# Searching among crystals that contain aluminium for a given maximum zone-centre phonon frequency without LO shift

The question was which of 15 crystals that contain aluminium would reach a maximum zone-centre phonon frequency without LO shift of 379 cm⁻¹, to within 10 cm⁻¹. To answer it, the maximum zone-centre phonon frequency without LO shift was calculated for one candidate after another with MACE-MPA-0, using MACE 0.3.16. From earlier calculations, the mean nearest-neighbour distance of every candidate was already known. These values are listed below.

```json
[
  {"candidate": "Hf5Al2C3", "structure": "R-3m", "mean nearest-neighbour distance (Å)": 2.4083},
  {"candidate": "YSc4AlN6", "structure": "P4mm", "mean nearest-neighbour distance (Å)": 2.1858},
  {"candidate": "ScAl2GaS6", "structure": "R3", "mean nearest-neighbour distance (Å)": 2.4144},
  {"candidate": "TiAlNi4", "structure": "F-43m", "mean nearest-neighbour distance (Å)": 2.4885},
  {"candidate": "YAlN2", "structure": "P4/mmm", "mean nearest-neighbour distance (Å)": 2.2950},
  {"candidate": "AlGa3SbP3", "structure": "P3m1", "mean nearest-neighbour distance (Å)": 2.4227},
  {"candidate": "Al2Ga2SbAs3", "structure": "Pm", "mean nearest-neighbour distance (Å)": 2.5017},
  {"candidate": "AlFe3", "structure": "Fm-3m", "mean nearest-neighbour distance (Å)": 2.5025},
  {"candidate": "MgAlIr2", "structure": "Heusler", "mean nearest-neighbour distance (Å)": 2.6489},
  {"candidate": "Al2Ga6As7P", "structure": "P3m1", "mean nearest-neighbour distance (Å)": 2.4653},
  {"candidate": "Al3Ru2", "structure": "P-3m1", "mean nearest-neighbour distance (Å)": 2.5175},
  {"candidate": "YSc2AlN4", "structure": "R-3m", "mean nearest-neighbour distance (Å)": 2.2388},
  {"candidate": "MgAl3", "structure": "Cmmm", "mean nearest-neighbour distance (Å)": 2.8921},
  {"candidate": "Al2GaSb2As", "structure": "Imm2", "mean nearest-neighbour distance (Å)": 2.5536},
  {"candidate": "AlIr3", "structure": "Cu3Au type", "mean nearest-neighbour distance (Å)": 2.7337}
]
```

Since earlier results for crystals that contain aluminium mostly paired a larger mean nearest-neighbour distance with a lower maximum zone-centre phonon frequency without LO shift, this was used to decide which candidate to try.

The first candidate was Al2Ga2SbAs3, with a calculated maximum zone-centre phonon frequency without LO shift of 329 cm⁻¹.

The value was too low. The next candidate therefore had a smaller mean nearest-neighbour distance: AlGa3SbP3, with 2.4227 Å, which gave 429 cm⁻¹.

A linear estimate from the last two results placed the target at a mean nearest-neighbour distance of about 2.4622 Å. The nearest candidate left was Al2Ga6As7P (2.4653 Å), which gave 392 cm⁻¹.

From a straight line through the last two results, the target corresponded to a mean nearest-neighbour distance of about 2.4803 Å. Among the candidates left, TiAlNi4 was nearest at 2.4885 Å. Its result was 374 cm⁻¹.

This matched the target of 379 cm⁻¹, and the search was stopped.